The aim was to identify, among 9 crystals of four elements, a crystal whose effective hole mass is 3.00 mₑ to within 0.05 mₑ, with each candidate calculated in turn by PBEsol in GPAW 26.7.0 with local orbitals.

Table entries below give the minimum direct gap of each candidate as known from earlier calculations.

```
candidate,structure,minimum direct gap (eV)
AlGa2SbAs2,Imm2,0.43
Cd4Te2SeS,Cm,0.43
Hf2SiSnO8,I-4m2,3.44
MgPbTeSe,P3m1,1.42
HgPbSeS,P3m1,0.77
Li3NbTe2S2,Cmm2,1.17
Si2GeSnO8,Imm2,2.36
Al2Ga5InAs8,Cm,0.38
Al3GaSbAs3,Pmm2,0.82
```

For crystals of four elements, earlier results indicate that the effective hole mass is mostly larger where the minimum direct gap is larger. We use this to guide the choice.

1. For the first candidate, AlGa2SbAs2, the calculation gives 0.09 mₑ.
2. Since the result falls short of the target, we moved to a larger minimum direct gap and calculated Hf2SiSnO8 (3.44 eV), obtaining 3.01 mₑ.

This matches the target of 3.00 mₑ within the tolerance, so this crystal is the one in question.